**Share of Hf replaced by Al required for a target lattice parameter c in HfB2 (P6/mmm)**

The question here is at which share of Hf replaced by Al the lattice parameter c of HfB2 (P6/mmm) reaches 3.27 Å, within 0.01 Å. Calculations with PBEsol in VASP are used to answer it. Only the settings 0, 25, 50, 75 and 100 % can be used for the calculations.

Starting at 25 %, the calculation gives 3.41 Å. The result is too high. To see which way to move, a second run is made at 75 %, giving 3.31 Å. A linear estimate from the last two runs puts the target at about 95 %. We run the nearest available setting, 100 %, and get 3.27 Å. With this result inside the tolerance, the search for 3.27 Å is complete after three runs.